**Which thickness of a film with (110) faces gives Al2CoRh (P4/mmm) the wanted density of states near the Fermi level**

This search looks for the thickness of a film with (110) faces at which the density of states near the Fermi level of Al2CoRh (P4/mmm) comes to 0.36 states/eV per atom, within 0.01 states/eV per atom, using r2SCAN+rVV10 in the unnamed plane-wave code. All calculations use structures relaxed beforehand with PBE. The available runs cover 4.2, 6.2, 8.3 and 10.4 Å and no other settings.

The first run, at 10.4 Å, gives 0.30 states/eV per atom. The first run uses a setting at the end of the available range and gives a value that is too low. Only settings on one side remain, so the next run uses 8.3 Å, which gives 0.33 states/eV per atom. The last step moved in the right direction but not far enough, so the next run goes further, to 6.2 Å. It gives 0.36 states/eV per atom. With the result inside the tolerance around the target of 0.36 states/eV per atom, the search finishes after three runs.